Target: density of TiSnPb2O6 (Fm-3m) at 8.44 g/cm³ ± 0.01 g/cm³. Variable: strain along [001] under uniaxial stress. Method PBE, program VASP. Runs are available only at 0, +1, +2 and +3 %.

At 0 %: 8.48 g/cm³.
+2 % was chosen next because stretching a crystal usually lowers its density and the value so far is too high. It gives 8.40 g/cm³.
A line through the last two results gives about +1.0 %. Nearest setting is +1 %, result 8.44 g/cm³.
That meets the tolerance. No further runs needed.